Calculations with MEAM in LAMMPS 22 Jul 2025 tell us at which strain along [010] under uniaxial stress the volume per atom of MnCoNi6 (Pmm2) equals 11.220 Å³ within 0.007 Å³. Only the settings -1, 0, +1 and +2 % are available for a run, and the search stays within them.

We start at 0 % and obtain 11.171 Å³.

At this point the value is too low. The next run uses +1 %, because stretching a crystal usually gives it more volume, and it gives 11.217 Å³. That is close enough to the target of 11.220 Å³, and the search ends here.